Candidates among crystals that contain scandium for a chosen elastic constant C33

This entry records a search among 10 crystals that contain scandium for one with an elastic constant C33 of 102.12 GPa, within 10.00 GPa. Candidates are calculated one after another with PET-OMAD-S+D3(BJ), using UPET 0.3.1. Each candidate's formation energy is already known from earlier work and is given in the table below.

| candidate | structure | formation energy (eV/atom) |
|---|---|---|
| KMgScN2 | P-4m2 | −0.95 |
| ScAl2GaN4 | P-42m | −1.32 |
| YSc2N3 | P-3m1 | −2.12 |
| ScGa5N6 | P3m1 | −0.84 |
| ScGaN2 | R-3m | −1.24 |
| ScAsTe2Se | R3m | −0.73 |
| Sc5Al2N7 | R-3m | −1.97 |
| YSc6N7 | R-3m | −2.18 |
| Sc2AlGa2N5 | R3m | −1.27 |
| Sc2AlInN4 | P3m1 | −1.26 |

The choice is guided by earlier results for crystals that contain scandium: in these, the elastic constant C33 is mostly lower where the formation energy is higher.

1. ScAl2GaN4 is tried first and gives 249.73 GPa.
2. Since this lies above the target, the next candidate is ScGa5N6, with a higher formation energy of −0.84 eV/atom. It gives 332.88 GPa.
3. ScGa5N6 goes against the expected trend, moving the result away from the target. Other factors besides the formation energy must matter. As the result is too high, the search moves to a higher formation energy, choosing ScAsTe2Se (−0.73 eV/atom). This gives 105.46 GPa.

This is the crystal being sought, so the search ends here.